To determine which of 15 crystals that contain arsenic has an effective hole mass of 1.18 mₑ (tolerance 0.04 mₑ), successive r2SCAN calculations were performed in GPAW 26.7.0, one candidate at a time. Prior calculations have established the minimum direct gap of all the candidates, and we summarise them as follows.

<table>
<tr><th>candidate</th><th>structure</th><th>minimum direct gap (eV)</th></tr>
<tr><td>Ga2CuAsS2</td><td>I-4m2</td><td>0.366</td></tr>
<tr><td>K3Cu3As2</td><td>R-3m</td><td>1.463</td></tr>
<tr><td>Tl3AsS3</td><td>R3m</td><td>1.365</td></tr>
<tr><td>B3As2P</td><td>Imm2</td><td>2.051</td></tr>
<tr><td>B3SbAs2</td><td>Imm2</td><td>1.571</td></tr>
<tr><td>ScAlGaInAs4</td><td>Pm</td><td>0.996</td></tr>
<tr><td>Mg2As2O7</td><td>C2/m</td><td>4.253</td></tr>
<tr><td>Lu3AsSe3</td><td>R3m</td><td>1.255</td></tr>
<tr><td>ZrCoAs</td><td>half-Heusler</td><td>2.170</td></tr>
<tr><td>AlGaInAs3</td><td>Imm2</td><td>0.982</td></tr>
<tr><td>AlAs</td><td>zinc blende</td><td>2.617</td></tr>
<tr><td>AlGa2As2N</td><td>I-4m2</td><td>0.380</td></tr>
<tr><td>AlInAs2</td><td>P-4m2</td><td>1.197</td></tr>
<tr><td>BaSrCd4As4</td><td>P-3m1</td><td>0.623</td></tr>
<tr><td>Al5AsP4</td><td>Imm2</td><td>1.773</td></tr>
</table>

Among crystals that contain arsenic, earlier results show that a larger minimum direct gap generally goes with a larger effective hole mass. This trend guided the choice of candidates. The initial candidate was K3Cu3As2, whose effective hole mass came out at 0.89 mₑ. Since the value was too low, ZrCoAs was calculated next, its minimum direct gap of 2.170 eV being larger. The result was 1.17 mₑ. As the value lies within the tolerance, this is the crystal sought, found after two runs.